Calculations with WC, run in FLEUR, are used here to find the pressure that brings the band gap of YOF (R-3m) to 5.059 eV within 0.004 eV. The atoms sit where a prior relaxation with PBEsol placed them. The search is confined to 0, 2.5, 5 and 10 GPa, as these are the only settings at which runs can be made.

The search opens at 0 GPa, with a result of 4.973 eV. A shortfall at the very edge of the range tells us where not to look. The search therefore continues on the one remaining side with 5 GPa, which returns 5.021 eV. By a linear estimate from the last two runs, the target lies near 9.0 GPa. The run at 10 GPa, the nearest setting available, gives 5.061 eV. With that, the target of 5.059 eV is met within the tolerance after three runs.